In this example we wanted to know at which share of Lu replaced by Ti the volume per atom of LuN (rock salt) reached 10.3 Å³, within 0.2 Å³. We answered this with PBEsol calculations in ABINIT 10.8.3. We could only run calculations at 0, 25, 50, 75 and 100 %, so we limited the search to these settings.

Our first run was at 50 %. It gave 11.1 Å³. The value was above the target, but a single run did not show the direction to move in. We tried 0 % next and got 13.0 Å³. From the last two points, a straight line gave about 71 % for the target. The nearest available setting was 75 %. It gave 10.2 Å³. This met the target of 10.3 Å³ within the tolerance, so we stopped.